### Determination of the pressure that gave MgZnO2 (Cm) the wanted density

The objective was a density of 4.453 g/cm³ (tolerance 0.009 g/cm³) for MgZnO2 (Cm), adjusted through the pressure. Runs were done in VASP 6.6.1 with r2SCAN. The available runs covered 0, 2, 4 and 6 GPa, and nothing in between or beyond.

At 0 GPa, the initial run yielded 4.275 g/cm³. The last result was too low. The next setting, 4 GPa, was chosen on the side indicated by the fact that pressure raises the density. It gave 4.393 g/cm³. The last two runs, joined by a straight line, indicated about 6.0 GPa. At 6 GPa, the closest available, the result was 4.449 g/cm³. The result met the target of 4.453 g/cm³ within the tolerance, so no further runs were made.